### Screening crystals that contain nitrogen by longitudinal speed of sound

Target: a longitudinal speed of sound of 6.4 km/s, within 0.1 km/s. Candidates: 14 crystals that contain nitrogen. Each is calculated in turn with PET-OMAD-S, using UPET 0.3.1.

Known volumes per atom of the candidates, from earlier calculations:

```
candidate,structure,volume per atom (Å³)
YScAl4N6,Cm,11.942
GaN,P4_2/mnm,11.912
Al2Ga2SbN3,Pm,15.352
Al4SbP2N,P-4m2,18.934
GaIn3As3N,Pmm2,23.185
LiMgN,half-Heusler,10.249
YAlGaInN4,Cm,13.726
ZrTi3N4,Pm-3m,10.019
Hf6NbC4N3,R3m,11.752
TiTaN,P31m,12.501
WMo2N3,Cmc2_1,9.844
ZrTaN2,P-6,11.853
Hf3Ti4N7,C2/m,10.271
Sc4AlInN6,Cm,10.928
```

The choice uses a trend from earlier results for crystals that contain nitrogen: where the volume per atom is larger, the longitudinal speed of sound is mostly lower.

First candidate: WMo2N3, with 7.3 km/s.

Too high, so next a crystal with a larger volume per atom: YScAl4N6, at 11.942 Å³. It gives 8.5 km/s.

Here the rule of thumb fails: YScAl4N6 moved the result away from the target. Volume per atom is not the whole story. The search goes on. Since the value is too high, the next candidate has a larger volume per atom: Al4SbP2N, with 18.934 Å³. Result: 6.4 km/s.

With this result the target 6.4 km/s is met, and this crystal is the answer.